**Searching among crystals of space group Fm-3m for a given minimum direct gap**

The question is which of 9 crystals of space group Fm-3m reaches a minimum direct gap of 4.41 eV, within 0.10 eV. We answer it by calculating one candidate after the other with HSE06@PBE in GPAW. The crystal structures used here had been relaxed beforehand with PBEsol.

The following table gives the mean atomic mass of all candidates, known before the search begins.

```
candidate  mean atomic mass (u)
Sr2HfPbO6                    66
Cs3Sb                       130
Sr2LiReO6                    46
Cs3Bi                       152
LaYAl2O6                     38
CaWPb2O6                     73
Ba2LaNbO6                    60
Li3Bi                        57
K2NaRhF6                     32
```

A useful guide comes from earlier results for crystals of space group Fm-3m. Those with a higher mean atomic mass mostly have a smaller minimum direct gap, so we pick candidates with this in mind.

The first candidate is CaWPb2O6, and its minimum direct gap comes out as 4.06 eV. The result is below the target. We therefore try Ba2LaNbO6, with a lower mean atomic mass of 60 u, and obtain 4.97 eV. A straight line through the last two results puts the target at a mean atomic mass of about 68 u. Among the crystals left, Sr2HfPbO6 comes nearest, with 66 u, and it gives 4.36 eV. This is the crystal we were looking for, and the search ends here after three runs.